**A search of crystals of space group P4/mmm for a given shear modulus**

Among 12 crystals of space group P4/mmm, one is to be found whose shear modulus equals 90 GPa within a tolerance of 3 GPa. The candidates are calculated one after another, with PET-OMat-S in UPET 0.3.1.

The table below lists the mean nearest-neighbour distance of the candidates, taken from earlier calculations.

```
candidate	mean nearest-neighbour distance (Å)
Cd4Te2SeS	2.9421
HfTiC2	2.2470
Al5FeCu4	2.5386
BaZrAl6	2.9800
HfSiN2	2.2383
Cu3Ru	2.5640
PdRuSi2	2.5752
Nb2NiWMo4	2.7394
TaNb3Co12	2.5740
GdYN2	2.4714
Ba2VAsO6	2.1548
FeNi6Pd	2.4925
```

Earlier results for crystals of space group P4/mmm show that those with a larger mean nearest-neighbour distance mostly have a lower shear modulus. This is used to guide the choice of the next candidate.

The first candidate is HfSiN2, and its shear modulus is found to be 65 GPa.

The value lies below the target. A candidate with a smaller mean nearest-neighbour distance is therefore needed, and Ba2VAsO6, with 2.1548 Å, is calculated, giving 89 GPa.

This crystal is therefore the one sought, and the search is ended.